### Tuning of the band gap of Li2TaNbO6 (R3) by biaxial strain in the (0001) plane

For Li2TaNbO6 (R3), the biaxial strain in the (0001) plane giving a band gap of 4.089 eV within 0.005 eV is located with PBE calculations in VASP 6.6.1. Only 0, +1, +2 and +3 % are supported as settings for new runs.

At +3 %, a value of 4.008 eV is obtained. The opening run at the outermost setting gave too low a value. The search was accordingly continued on the only side left, with +1 %, for which 4.088 eV was obtained. Since the target is reached within the tolerance, the search is complete.